To find the biaxial strain in its plane that brings the work function of FeBr2 (single layer) to 5.421 eV, within a tolerance of 0.007 eV, a sequence of r2SCAN calculations was run with VASP 6.6.1. Because runs can be performed only at 0, +1, +2 and +3 %, the discussion that follows is confined to these settings.

A calculation at +1 % provides the starting value of 5.329 eV. The result falls short of the target, but one run alone does not reveal which way to move, so a further calculation at +3 % follows and gives 5.418 eV. This value is within the tolerance of the target, so no further runs were needed, and the search was complete after two runs.